Calculations with r2SCAN+rVV10 in VASP 6.6.1 search 10 crystals of space group P3m1 for a volume per atom of 11.501 Å³, within 0.500 Å³. One candidate is calculated at a time. The mean atomic mass of each candidate is already known. It is listed below.

\begin{tabular}{lr}
\hline
candidate & mean atomic mass (u) \\
\hline
Hf2TaSe4S2 & 102 \\
WMoTe2S2 & 100 \\
AlB5Sb2N4 & 32 \\
HfMoTeSe3 & 106 \\
Al3B3As2N4 & 27 \\
W4Se7S & 110 \\
AlGa2SbP2 & 58 \\
CdHgTeS & 118 \\
InBSbN & 65 \\
Al2GaSbP2 & 51 \\
\hline
\end{tabular}

Earlier results for crystals of space group P3m1 suggest a rule. A higher mean atomic mass mostly comes with a larger volume per atom. Candidates were chosen with this in mind.

The first calculation, for InBSbN, gives 17.509 Å³. This lies above the target. A lower mean atomic mass is needed. AlB5Sb2N4 has 32 u and gives 12.325 Å³. A linear estimate from the last two results gives a mean atomic mass of about 27 u. The closest remaining crystal is Al3B3As2N4, at 27 u. Its result is 11.273 Å³. This crystal is the one sought. The search needed three runs in total.